Biaxial strain in the (001) plane required for a target volume per atom in Ba2TaBiO6 (Fm-3m)

The question here is at which biaxial strain in the (001) plane the volume per atom of Ba2TaBiO6 (Fm-3m) reaches 16.756 Å³, within 0.030 Å³. Calculations with PBE in GPAW 26.7.0 are used to answer it. Runs are possible at -0.8, 0, +0.8 and +1.6 % and at no other setting.

The search begins at 0 %. The result is 16.361 Å³.

With the result too low, the choice of the next setting follows from the fact that stretching a crystal usually gives it more volume. Running +1.6 % gives 16.754 Å³.

This is within the tolerance, so the search ends here after two runs.